GeSeS (Cc): determination of the share of Ge replaced by Ga required for a specified lattice parameter b

We require the share of Ge replaced by Ga that brings the lattice parameter b of GeSeS (Cc) to 7.936 Å (tolerance 0.020 Å). Runs were made with GPAW at the PBE level. Runs are limited to 0, 8.33, 12.5 and 25 %, and no intermediate settings are available.

Starting at 8.33 %, the value obtained is 8.257 Å. This is too high, and a single run does not show which way to go, so a second run was made at 12.5 %. It gives 8.192 Å.

A straight line through the last two runs reaches the target at about 28.9 %. The nearest available setting is 25 %, which gives 7.939 Å. The value falls within tolerance, which concludes the search after three runs.